## Finding the shear strain between [001] and [010] that gives TaNbO5 (P2/m) a target mean nearest-neighbour distance

Calculations with PBEsol, done in GPAW, are used to find the shear strain between [001] and [010] at which the mean nearest-neighbour distance of TaNbO5 (P2/m) comes to 1.9229 Å, within a tolerance of 0.0005 Å. For reference, the available settings are 0, +0.75, +1.5 and +2.25 %, and no others.

We begin at 0 %, which gives 1.9470 Å. A value above the target at the outermost setting leaves settings on one side only. The next, +1.5 %, yields 1.9230 Å. With this, the target of 1.9229 Å is reached within the tolerance, and no further runs are needed.